At which share of Sb replaced by Bi does the band gap of Sb2S3 (C2/m) come to 0.578 eV, within 0.010 eV? This question is addressed by rev-vdW-DF2 calculations performed with VASP. No settings other than 0, 25, 50, 75 and 100 % were included in the calculations.

Starting at 100 %, we obtain 0.508 eV. Because the first run, performed at the limiting setting, fell short of the target, the search is confined to one side, and 50 % is evaluated next, yielding 0.610 eV. The last two runs, joined by a straight line, indicate a setting of about 66 %. The nearest available choice is 75 %, returning 0.583 eV. The result agrees with 0.578 eV to within the tolerance, so the search ends here, after three runs in total.